The aim is to find the biaxial strain in the (100) plane at which Ge9Sn (Imm2) has a volume per atom of 24.377 Å³, to within 0.050 Å³. Calculations were performed with PBE using GPAW. Results exist for the settings -3, -2, -1 and 0 % only. Intermediate settings were not computed.

At 0 %, the initial calculation yields 25.091 Å³. As stretching a crystal usually gives it more volume, and the value obtained so far was too high, the search continued with −1 %. The result was 24.723 Å³. From the last two points, a linear estimate puts the target at roughly −1.9 %. The nearest setting is −2 %, where the result is 24.362 Å³. This is within the tolerance, and the search ends here.